Target: a mean nearest-neighbour distance of 2.541 Å for Co3Pt (Cu3Au type), give or take 0.004 Å. The setting to find is the pressure. Calculations are done with EAM in LAMMPS. The available settings are 0, 5, 10, 15 and 20 GPa. There are no runs at any other setting.

At 0 GPa, the result is 2.560 Å.

We know that pressure usually brings the atoms closer together. With the current value too high, that points to 5 GPa, and the run there gives 2.539 Å.

This lies within the tolerance of the target, and the search is done.